Goal: a surface energy of 1.7 J/m², within 0.1 J/m², among 12 films that contain oxygen. Candidates are calculated singly with rigid-ion Morse in LAMMPS. Before the search, the mean nearest-neighbour distance of each candidate is known from previous calculations, as listed below.

| candidate | crystal structure | film | mean nearest-neighbour distance (Å) |
|---|---|---|---|
| ZrTiO4(100) | P-42_1m | 7.2 Å | 1.90 |
| ZrO2(001) | P4_2/mnm | 4.8 Å | 2.02 |
| Ba3Sc2O6(101) | I4/mmm | 8.1 Å | 2.24 |
| Al2Si2O7(001) | C2/c | 4.4 Å | 1.59 |
| MgZn3O4(010) | Cm | 8.2 Å | 1.94 |
| LiCuO(110) | I4/mmm | 6.0 Å | 1.90 |
| Al2O3(010) | Pbcn | 7.2 Å | 1.79 |
| Mg4ZnO5(110) | I4/m | 9.4 Å | 2.05 |
| SiO2(100) | I4_1/amd | 5.3 Å | 1.67 |
| CoO(001) | rock salt | 4.2 Å | 2.12 |
| Ba2ZrO4(001) | I4/mmm | 6.7 Å | 2.34 |
| CuScO2(11-20) | P6_3/mmc | 6.5 Å | 1.92 |

Among films that contain oxygen, a larger mean nearest-neighbour distance mostly goes with a lower surface energy, as earlier results show. The search uses this to pick candidates. We start with ZrO2(001) and obtain 3.1 J/m². Too high, so we move to a larger mean nearest-neighbour distance. For Ba2ZrO4(001), with 2.34 Å, the result is 0.6 J/m². Linear estimate for the mean nearest-neighbour distance: about 2.20 Å. The nearest remaining candidate, Ba3Sc2O6(101) at 2.24 Å, gives 0.9 J/m². Below the target: the next choice is Mg4ZnO5(110), with a smaller mean nearest-neighbour distance of 2.05 Å, giving 1.6 J/m². Its value matches the target of 1.7 J/m² within the tolerance, so this is the crystal we were looking for.